Target: a band gap of 1.0 eV, within 0.2 eV. Candidates: 15 crystals of three elements. Method: HSE06@PBE in GPAW, one crystal per run. Structural relaxation was done separately, with PBE, ahead of the calculations reported here. The mean atomic mass is already known for every candidate and is listed below.

| candidate | structure | mean atomic mass (u) |
|---|---|---|
| NaReS4 | I4_1/amd | 56 |
| HfCdO3 | R32 | 68 |
| Si2PbN4 | I-42d | 46 |
| PtSiS | P2_13 | 85 |
| InHF2 | P4/mmm | 38 |
| LiIO3 | P6_3 | 36 |
| Hf3SnO8 | C2/m | 65 |
| BPO4 | I-4 | 18 |
| AgNO3 | R-3c | 34 |
| Al4AsP3 | P-43m | 34 |
| Cd5TeSe4 | I-4m2 | 101 |
| GaSb2P3 | P3m1 | 68 |
| MgSnO2 | P2_1/m | 44 |
| K3NbO8 | I-42m | 28 |
| NbBiO4 | Pnna | 61 |

In earlier results for crystals of three elements, candidates with a higher mean atomic mass mostly showed a smaller band gap. That trend guides the selection here.

Starting with HfCdO3, we obtain 3.8 eV. Too high. We move to a crystal with a higher mean atomic mass, namely Cd5TeSe4 (101 u), which gives 1.0 eV. That meets the requirement, and this crystal is the one the search was after. The search took two runs.